Finding the strain along [010] under uniaxial stress that gives BiSCl (Pnma) the minimum direct gap we want

We want the strain along [010] under uniaxial stress at which the minimum direct gap of BiSCl (Pnma) reaches 1.86 eV, within 0.01 eV, and we find it with PBE+D3(BJ) calculations in GPAW. We can only run calculations at 0, +1, +2 and +3 %, so those are the settings we have to work with.

The first run, at +2 %, gives 1.78 eV. We're below the target, but with a single run we can't tell which direction helps. So we run at +3 % and get 1.75 eV. We take a linear estimate through the last two runs: about -0.7 %. The nearest available setting, 0 %, gives 1.86 eV. That is within the tolerance, so we stop here after three runs.

Here are all the runs we just went through, in the order we made them.

| strain (%) | minimum direct gap (eV) |
|---|---|
| 2 | 1.78 |
| 3 | 1.75 |
| 0 | 1.86 |